### Zn3SeS2 (P3m1): strain normal to the plane against biaxial strain in the (11-20) plane

Problem: find the biaxial strain in the (11-20) plane for which the strain normal to the plane of Zn3SeS2 (P3m1) equals 0.893 % within a tolerance of 0.200 %. Calculations use PBE in Quantum ESPRESSO 7.5. Consider only -2.4, -1.2, +1.2 and +2.4 %, since runs at any other setting are not possible here.

At +1.2 %, the calculation yields −0.825 %. The current result is too low. It is known that a crystal that is stretched in a plane usually gets thinner across it. The search therefore moves to −1.2 %, which gives 0.895 %. The tolerance is satisfied, and the search is complete.